For SrZrO3 (cubic perovskite), the pressure was varied to bring the mean nearest-neighbour distance to 2.2297 Å, within 0.0020 Å. Each run was an LAK calculation in VASP. Because runs were possible at 0, 2.5, 5 and 7.5 GPa only, the search was restricted to this set of settings.

At 0 GPa, the first calculation gave 2.2613 Å. At this point the value was too high. From physics, pressure usually brings the atoms closer together. Following this, 5 GPa was run next and gave 2.2396 Å. A linear estimate based on the last two runs gave about 7.3 GPa. The run at the nearest available setting, 7.5 GPa, gave 2.2298 Å. The result was within the tolerance, and the search ended here after three runs.